### Finding the strain along [100] under uniaxial stress that gives AlInAsP (Pmm2) a chosen volume per atom

The aim is to find the strain along [100] under uniaxial stress giving AlInAsP (Pmm2) a volume per atom of 24.63 Å³, accurate to 0.02 Å³. Each run is a PBE calculation in VASP 6.6.1. The runs are restricted to -2, -1, 0, +1 and +2 %. No other settings can be used.

We start at 0 %, which gives 24.84 Å³.

So far the result is too high, and we know that stretching a crystal usually gives it more volume. That points to -1 % as the next setting. It gives 24.71 Å³.

On a straight line through the two most recent points, the target would be met at about -1.6 %. The closest available setting, -2 %, gives 24.59 Å³.

None of the available settings is within the tolerance. The target, 24.63 Å³, falls between the results for -2 % and -1 %, and these two are neighbours. Of the two, -2 % is closer, with 24.59 Å³. Drawing a straight line between the two results gives about -1.7 % for the target.

For reference, all runs are set out here in chronological order.

```
strain (%)  volume per atom (Å³)
0                          24.84
-1                         24.71
-2                         24.59
```